## Search over biaxial strain in the (0001) plane for a target mean nearest-neighbour distance in WSe2 (P6_3/mmc)

This section describes a search for the biaxial strain in the (0001) plane that brings the mean nearest-neighbour distance of WSe2 (P6_3/mmc) to 2.540 Å, within a tolerance of 0.001 Å. All runs used PBE+D3(BJ) in the unnamed plane-wave code. Only the settings -1, -0.5, 0, +0.5 and +1 % are accessible in these calculations.

We started at 0 %, which gives 2.534 Å. Our value is too low. We know that stretching a crystal usually moves its atoms apart, so the next setting to try is +1 %, and it yields 2.540 Å. This is within the tolerance, so the search is complete.